# Strain along [001] under uniaxial stress and the volume per atom of Cd6TeSe2S3 (Cm)

The task is to find the strain along [001] under uniaxial stress at which Cd6TeSe2S3 (Cm) has a volume per atom of 28.91 Å³, within 0.01 Å³. The runs use PET-OMat-S in UPET. The set of possible settings is fixed. It consists of -1.5, -1, -0.5 and 0 %.

Start at 0 %. Result: 28.96 Å³. Because stretching a crystal usually gives it more volume and the current value is too high, the next setting to try is −0.5 %. This yields 28.91 Å³. The target was 28.91 Å³. This result is within the tolerance, so the search ends.